## Target minimum direct gap of GaP (zinc blende) by varying the pressure

At which pressure does the minimum direct gap of GaP (zinc blende) reach 2.825 eV, within 0.008 eV? Calculations with G0W0@PBE in ABINIT answer this. Structures were relaxed beforehand with PBEsol. The possible settings are 0, 0.5, 1 and 1.5 GPa, and no others.

At 0 GPa, the starting value is 2.669 eV.

Since the first run was already at an end of the range and came out too low, all remaining settings lie on one side. 0.5 GPa is next and gives 2.722 eV.

A straight line through the last two runs reaches the target near 1.47 GPa. The nearest available setting, 1.5 GPa, gives 2.823 eV.

The target, 2.825 eV, is met within tolerance, and the search ends.